The task is to find, among 10 films with (11-20) faces, one with an ionisation energy of 5.73 eV, to within 0.09 eV. Each candidate is calculated separately with r2SCAN in the unnamed plane-wave code. All structures were first relaxed with LDA. Only then were the listed properties calculated, with a different method. The table below lists the band gap of each candidate, taken from earlier calculations.

| candidate | crystal structure | film | band gap (eV) |
|---|---|---|---|
| Ga5AsP2N2(11-20) | R3m | 7.2 Å | 1.35 |
| MgSiO3(11-20) | R-3 | 7.1 Å | 4.34 |
| Zr2SN2(11-20) | P6_3/mmc | 3.6 Å | 1.32 |
| MgSnTeS(11-20) | R3m | 10.1 Å | 0.81 |
| Si3Ge3Sn2C2(11-20) | R3m | 3.7 Å | 0.30 |
| MgSnN2(11-20) | R3m | 8.4 Å | 0.46 |
| Al2InBSb4(11-20) | R3m | 4.2 Å | 1.50 |
| SiGe3(11-20) | R3m | 5.9 Å, H-capped | 1.74 |
| Hg2AsI(11-20) | R3m | 4.4 Å | 2.39 |
| In2S3(11-20) | R-3 | 9.7 Å | 1.65 |

Earlier data on films with (11-20) faces show a tendency that helps here. Those with a larger band gap mostly also have a higher ionisation energy, and the next candidate is chosen accordingly.

First calculated is Ga5AsP2N2(11-20), and the result is 5.43 eV.

That is too low, so the next candidate has a larger band gap: SiGe3(11-20), with 1.74 eV. It gives 4.78 eV.

With SiGe3(11-20) the value moved away from the target. The band gap is a useful guide but not a complete one, so we continue. Since the result lies below the target, we turn to a crystal with a larger band gap. This is Hg2AsI(11-20), at 2.39 eV, and it gives 5.76 eV.

This is close enough to 5.73 eV, so this crystal is the answer to the search.